**Finding the thickness of a film with (10-10) faces that gives HgTe (wurtzite) the wanted electron affinity**

Task: find the thickness of a film with (10-10) faces at which the electron affinity of HgTe (wurtzite) reaches 4.66 eV, within 0.03 eV. Calculations use r2SCAN in VASP 6.6.1. Runs are possible at 4, 8, 12 and 15.9 Å only.

Run 1 at 12 Å gives 4.47 eV. The result falls short. A second setting is needed to see the slope. At 8 Å we get 4.15 eV. Wrong direction. We move to the other side, to 15.9 Å. Result: 4.66 eV. The target was 4.66 eV. This result is within the tolerance, so the search stops.